# Finding the share of Si replaced by Sn at which ZnSiO3 (R-3) reaches a target gap between filled and empty levels

The question addressed here is the share of Si replaced by Sn needed for the gap between filled and empty levels of ZnSiO3 (R-3) to reach 3.63 eV within 0.04 eV. It is answered by rev-vdW-DF2 calculations run in CP2K. Structural relaxation preceded these calculations and was performed with HSE06. Calculations are available only at 0, 7.14, 12.5 and 25 %.

The initial run is made at 25 % and gives 3.11 eV.

A value that is too low at the extreme setting of the range leaves only one direction open. The search continued with 7.14 % and obtained 3.63 eV.

The result is close enough to 3.63 eV to lie within the tolerance, so the search stops here.